I searched for the share of S replaced by Te that gave PbS (rock salt) a maximum zone-centre vibration frequency of 97 cm⁻¹ within 2 cm⁻¹, calculating each setting with MACE-MPA-0 in MACE 0.3.16. The calculations could only be run at 0, 25, 50, 75 and 100 %.

My first run was at 100 %. It gave 67 cm⁻¹.

The result from the first run, made at an end setting, was too low. Because no setting existed past that end, the search could only continue in one direction, and 50 % gave 97 cm⁻¹.

That was within the tolerance of the target, so the search stopped there.